Finding the strain along [1-100] under uniaxial stress that gives ScGe2SbSe5 (P3m1) a chosen density

For ScGe2SbSe5 (P3m1), the strain along [1-100] under uniaxial stress is sought at which the density comes to 5.368 g/cm³ (within 0.008 g/cm³). The runs use rev-vdW-DF2 in VASP 6.6.1. Only the settings -3, -1.5, 0, +1.5 and +3 % are available for runs.

A first run at 0 % yields 5.406 g/cm³. So far the value is too high, and stretching a crystal usually lowers its density. Hence the next run uses +1.5 %. Result: 5.367 g/cm³. The target is met at +1.5 % (5.367 g/cm³) after two runs. Exactly 5.368 g/cm³ would lie at about +1.46 %, by interpolation between runs.